Our question: at what pressure does the mean nearest-neighbour distance of LaNbSe4 (P-4m2) reach 2.752 Å, within 0.001 Å? We answer it with PET-MAD-S 1.6 calculations in UPET. Our choice is limited to 0, 1.5, 3 and 4.5 GPa. Any other setting is outside what we can compute.

Our starting point is 3 GPa. There the value is 2.757 Å.

So far the value is too high. Since pressure usually brings the atoms closer together, the search moves to 4.5 GPa. That run gives 2.752 Å.

That meets the target of 2.752 Å. The answer is 4.5 GPa, with 2.752 Å. It took two runs.